Finding the strain along [001] under uniaxial stress that gives Ta7WSi2C6 (Cm) a chosen mean nearest-neighbour distance

My aim was to find the strain along [001] under uniaxial stress for which the mean nearest-neighbour distance of Ta7WSi2C6 (Cm) comes to 2.1614 Å with an accuracy of 0.0009 Å. I did this with PBE in VASP. My calculations are limited to the settings -1.6, -0.8, 0, +0.8 and +1.6 %.

The first calculation was at 0 %, and the result was 2.1509 Å.

The value so far was too low. Since stretching a crystal usually moves its atoms apart, I moved to +0.8 %, which gave 2.1563 Å.

A linear estimate from the last two runs put the target at about +1.56 %. I could not use that value exactly, so I ran +1.6 % instead and obtained 2.1609 Å.

The result is within the tolerance, which ended the search after three runs.